In this example, the biaxial strain in the (001) plane is sought at which the density of Al2CdTe2Se2 (C2) reaches 4.74 g/cm³, within 0.02 g/cm³. The question is answered by calculations with PBEsol in GPAW. Calculations can be run only at the following settings: -3, -1.5, 0, +1.5 and +3 %.

The first run is made at 0 %, and a value of 4.83 g/cm³ is obtained. The result obtained so far is too high. This can be corrected by using the fact that stretching a crystal usually lowers its density. On that basis +3 % is chosen, giving 4.64 g/cm³. The next setting is found with a straight line through the last two runs, which meets the target at about +1.4 %. At +1.5 %, the nearest setting available, a value of 4.74 g/cm³ is obtained. The required accuracy has been reached, and the search is finished with three runs.